This entry tracks a search over thickness of a film with (110) faces for Cs2PtBr6 (Fm-3m). The target is a mean nearest-neighbour distance of 2.7865 Å within 0.0010 Å, and each run uses SevenNet-0 in SevenNet. Of all possible settings, only 3.8, 7.5, 11.3 and 15 Å can be used in a run.

The search starts at 3.8 Å, which gives 2.7753 Å. Since the opening run already used the extreme setting and fell short, the search can only move one way from here. Running 11.3 Å next: 2.7997 Å. Results at 3.8 Å and 11.3 Å fall on either side of the target, so the search moves to 7.5 Å, between them, and gets 2.7869 Å. This meets the tolerance. Search finished.